# The minimum direct gap across crystals of space group Pna2_1 and how to locate a target value

Using the unnamed code with PBE, we calculate the minimum direct gap of one candidate at a time until one of the 10 crystals of space group Pna2_1 comes within 0.090 eV of 0.631 eV. Here are the candidates together with their known mean atomic mass.

```
candidate	mean atomic mass (u)
GaInN2	53
ZnGeN2	42
LiInSe2	70
ZnSiN2	30
MgGeSb2	85
MgGeP2	40
LiInS2	46
MgGeN2	31
InCuO2	53
TiZnO3	32
```

We can use what is known about crystals of space group Pna2_1. In earlier results, those with a higher mean atomic mass mostly had a smaller minimum direct gap, and we choose the next candidate accordingly.

The first candidate is LiInS2, and its minimum direct gap comes out as 2.202 eV.

That is too high, so we turn to a crystal with a higher mean atomic mass: LiInSe2, with 70 u. It gives 1.628 eV.

Too high. We therefore choose MgGeSb2, with a higher mean atomic mass of 85 u, and obtain 0.244 eV.

After three runs, the search ends without a match. The results so far, together with the rule that guided the search, place the wanted crystal at a mean atomic mass between 70 u and 85 u, but none of the untried candidates falls in that range. The closest result was that of MgGeSb2, at 0.244 eV.